Using CP2K with LDA, we search for the biaxial strain in its plane that gives CdSnSeS (single layer) an energy above the undeformed crystal of 0.60 meV/atom, accepting any result within 0.20 meV/atom of this value. Runs are available at -1.6, -0.8, +0.8 and +1.6 % and at no other setting.

A first calculation at -1.6 % gives a value of -2.38 meV/atom. The extreme setting used in the first run produced a value that was too low, which leaves only one side of the range open. The run with -0.8 % follows and gives -1.00 meV/atom.

The change moved the value toward the target without reaching it. The next run is therefore made further on, at +1.6 %, and yields 1.87 meV/atom. Since the results at -0.8 % and +1.6 % bracket the target, we continue at +0.8 %, which lies between them, and obtain 0.47 meV/atom. The result therefore agrees with the target of 0.60 meV/atom within the tolerance, and no further runs are needed.